The question is which thickness of a film with (11-20) faces brings the minimum direct gap of Mg2ZnHgTe4 (R3m) to 2.51 eV, within 0.04 eV. It is answered by RPBE calculations carried out with SIESTA. The geometries were taken from earlier relaxations with PBE. Runs are available at 4.6, 6.9, 9.1 and 11.4 Å and at no intermediate or further settings.

The run at 9.1 Å is the first and gives 1.88 eV. The value is below the target, and the direction of change is not yet known, so a second run is done at 6.9 Å, giving 1.91 eV.

Continuing in the same direction to 4.6 Å gives 2.50 eV, as the previous step was too short. This meets the target within the tolerance. The search stops here, with three runs made in total.